The question was which of 8 crystals that contain hydrogen comes to a band gap of 5.11 eV, within 0.04 eV. I calculated the band gap one candidate at a time with PBE0 in the unnamed code. The table below lists the volume per atom of each candidate, taken from earlier calculations.

\begin{tabular}{lr}
\hline
candidate & volume per atom (Å³) \\
\hline
H4NF (P6\_3mc) & 10.143 \\
NaH (P6\_3/mmc) & 16.338 \\
MgH2 (rutile) & 10.068 \\
LiHS (Ama2) & 15.704 \\
CsH (rock salt) & 32.401 \\
RbH (rock salt) & 27.503 \\
NaH (zinc blende) & 17.514 \\
BaHCl (P4/nmm) & 23.323 \\
\hline
\end{tabular}

Since earlier results for crystals that contain hydrogen show that a larger volume per atom mostly comes with a smaller band gap, I let this guide the choice.

I started with RbH, whose band gap came out at 4.63 eV. Since the result was below the target, I moved to BaHCl, with a smaller volume per atom of 23.323 Å³, and got 5.11 eV. That matches 5.11 eV, so this crystal is the one the search was after.